The aim is to find, among 12 crystals that contain titanium, one with a density of states near the Fermi level of 0.31 states/eV per atom ± 0.04 states/eV per atom. Candidates are calculated one by one with r2SCAN in the unnamed code. The volume per atom of each candidate is known from earlier calculations:

\begin{tabular}{lr}
\hline
candidate & volume per atom (Å³) \\
\hline
Ti2WMoSi4 (Pmm2) & 14.8 \\
TiGa3 (Cu3Au type) & 15.4 \\
TiMo3 (Pm-3n) & 15.8 \\
TiTaAlC (P-6m2) & 14.1 \\
CaLaTi2O6 (Fm-3m) & 11.8 \\
TiNbAl5W (P4/mmm) & 15.8 \\
ZrTi3N4 (I4/mmm) & 10.2 \\
TiGa (P4/mmm) & 15.4 \\
Ti2CN (Pmmn) & 9.8 \\
Ti3W (P4/mmm) & 16.7 \\
Ba2TiTaO6 (Fm-3m) & 13.3 \\
Ti3Ta3Al2 (R32) & 16.9 \\
\hline
\end{tabular}

For crystals that contain titanium, a larger volume per atom mostly goes with a higher density of states near the Fermi level. The choice of candidate follows this.

First candidate: ZrTi3N4. Result: 0.42 states/eV per atom. Too high. Next is Ti2CN, whose volume per atom is smaller at 9.8 Å³. The result is 0.28 states/eV per atom. This is the crystal sought. The search ends after two runs.